A target net spin moment per atom among crystals that contain copper

Using Quantum ESPRESSO at the WC level, we looked for a crystal among 10 crystals that contain copper whose net spin moment per atom is 0.596 μB, within 0.020 μB, one calculation at a time. Relaxation of the structures had been done with PBE ahead of these runs. Previous calculations provide the density of states near the Fermi level for every candidate, listed below.

| candidate | DOS within 0.2 eV of the Fermi level (states/eV per atom) |
|---|---|
| RbMnCuN2 (P-4m2) | 0.40 |
| CoCuAg2 (P-6m2) | 0.79 |
| Ni2CuO3 (P-3m1) | 0.49 |
| Co2Cu4PdPt (P4mm) | 0.75 |
| Co2NiCu3 (P4/mmm) | 1.10 |
| TiAlNiCu (P4mm) | 0.84 |
| V6CoCu (P-6m2) | 1.53 |
| Cr6CoCu (P-6m2) | 1.51 |
| Ti6CoCu (P-6m2) | 1.38 |
| CoCu (WC type) | 1.02 |

The choice is guided by earlier results for crystals that contain copper: in these, a higher density of states near the Fermi level usually comes with a smaller net spin moment per atom.

First up is CoCuAg2: its net spin moment per atom comes out at 0.452 μB. Below the target, hence a lower density of states near the Fermi level: Ni2CuO3, with 0.49 states/eV per atom, gives 0.485 μB. The result is below the target, so we moved to RbMnCuN2, whose density of states near the Fermi level is lower at 0.40 states/eV per atom. It gives 0.600 μB. This is the crystal sought, so the search ends here.